Find which of 11 crystals of two elements has a minimum direct gap within 0.300 eV of 2.122 eV. Each candidate is calculated in turn, using TASK in VASP. Before these calculations, the structures were relaxed with HSE06+D3. The table gives the known mean atomic mass of each candidate.

| candidate | mean atomic mass (u) |
|---|---|
| SiF4 (C2/c) | 21 |
| SnF4 (C2/c) | 39 |
| H4C5 (P2_1/c) | 7 |
| CO2 (Cmce) | 15 |
| CS2 (P4_2/mnm) | 25 |
| AsSe2 (C2) | 78 |
| SeC (Pnma) | 45 |
| GeF4 (C2/c) | 30 |
| Te2C (rutile) | 89 |
| MoSe2 (R3m) | 85 |
| Se2C (P4_2/mnm) | 57 |

We are guided by earlier results for crystals of two elements: where the mean atomic mass is higher, the minimum direct gap is mostly smaller. First, MoSe2: 1.752 eV. Too low, so AsSe2 is tried next, with its lower mean atomic mass of 78 u. Result: 2.152 eV. That matches the target within the tolerance, and the search is complete after two runs.